For SrScCu10 (P6/mmm), the density should come to 7.3 g/cm³, within 0.1 g/cm³. Calculations with CHGNet 0.3.0 in the chgnet package determine the pressure needed. Calculations are available only at the following settings: 0, 4, 8 and 16 GPa.

A first calculation at 0 GPa yields 7.1 g/cm³. The value so far is too low. Since pressure raises the density, the next run moves to 4 GPa, which gives 7.4 g/cm³. With this value inside the tolerance, no further runs are needed. The runs, interpolated, give about 2.67 GPa as the setting for exactly 7.3 g/cm³.